**Crystals of space group I4_1/amd screened by formation energy**

Among 14 crystals of space group I4_1/amd, a crystal with a formation energy of -0.456 eV/atom, within 0.100 eV/atom, was sought. Candidates were calculated one after another with MACE-MPA-0 in MACE 0.3.16.

Before the search, the mean nearest-neighbour distance of each candidate was known from earlier calculations. The values were these.

| candidate | mean nearest-neighbour distance (Å) |
|---|---|
| YBiO4 | 2.09 |
| Sc2O | 2.23 |
| YAsO4 | 1.82 |
| NiCu | 2.52 |
| MgCuO2 | 2.04 |
| YSbO4 | 1.97 |
| SrCu2O2 | 1.98 |
| TiSe2 | 2.54 |
| HfSiO4 | 1.72 |
| TiNbN2 | 2.12 |
| CsReS4 | 2.40 |
| TiV | 2.69 |
| ScGaN2 | 2.09 |
| HfNbO4 | 2.19 |

Since earlier results for crystals of space group I4_1/amd had mostly paired a larger mean nearest-neighbour distance with a higher formation energy, this relation was used to pick the next candidate. Calculation began with TiNbN2, whose formation energy came out at -1.368 eV/atom. This was too low, so a crystal with a larger mean nearest-neighbour distance came next: NiCu, with 2.52 Å. It gave 0.036 eV/atom. Following a straight line through the two latest results, the target lay at a mean nearest-neighbour distance of about 2.38 Å. CsReS4, at 2.40 Å, was the nearest of those left and gave -0.563 eV/atom. The search ended without a match. From the results so far and the rule that guided the search, the wanted crystal was expected to have a mean nearest-neighbour distance between 2.40 Å and 2.52 Å, but none of the untried candidates fell in that range. The closest result was that of CsReS4, at -0.563 eV/atom.